Using PBE in SIESTA, we look for the share of S replaced by Se at which Sc4S3O3 (R32) has a lattice parameter c of 16.66 Å, give or take 0.03 Å. Calculations are only available at the following settings: 0, 33.3, 66.7 and 100 %.

The first run, at 0 %, gives 16.23 Å.

A first run at the outermost setting gave a value that was too low. The only way to go from there is toward the other end, so we tried 33.3 % next and got 16.44 Å.

The linear estimate from the last two runs is about 68 %. The nearest setting we can use is 66.7 %, and it gives 16.66 Å.

That falls within the tolerance, which finishes the search after three runs.

For reference, here are all the runs described above, in the order we made them.

```
share replaced (%)  c (Å)
0                   16.23
33.3                16.44
66.7                16.66
```